I am searching for the share of S replaced by Se that brings the band gap of CuInS2 (P-4m2) to 1.08 eV, within 0.02 eV. Each run is a B3LYP calculation in VASP. Before these runs, the structures were relaxed with r2SCAN. Runs are possible at 0, 12.5, 62.5, 87.5 and 100 % and at no other setting.

The first run, at 12.5 %, gives 1.43 eV. The value is above the target. To find out which way to move, I ran 0 %, which gives 1.51 eV. By a straight line through the last two results, the target lies at about 67 %. I ran the nearest setting, 62.5 %, and got 1.21 eV. Drawing a straight line through the last two points puts the target near 90 %. At 87.5 %, the nearest available, the result is 1.09 eV. Close enough to 1.08 eV. Search done.